### Finding the share of Os replaced by Ru that gives Al2Os (I4/mmm) a chosen linear thermal expansion coefficient at 300 K

At which share of Os replaced by Ru does the linear thermal expansion coefficient at 300 K of Al2Os (I4/mmm) reach 7.82 ×10⁻⁶/K, within 0.09 ×10⁻⁶/K? Calculations with PBEsol in VASP answer this. Runs are possible at 0, 25, 50, 75 and 100 %, and not at any setting in between.

Starting at 100 %, the calculation gives 8.37 ×10⁻⁶/K. The search began at the edge of the available settings, where the result came out too high. This leaves one direction open, and the run with 75 % gives 8.05 ×10⁻⁶/K. A linear estimate from the last two results places the target near 57 %, so the next run is at 50 %, the closest setting. It gives 7.62 ×10⁻⁶/K. Neither of the adjacent settings 50 % and 75 % gives a result within the tolerance, although the target of 7.82 ×10⁻⁶/K lies between them. The nearer one is 50 %, with 7.62 ×10⁻⁶/K. If the result varied linearly between them, the target would be reached at about 62 %.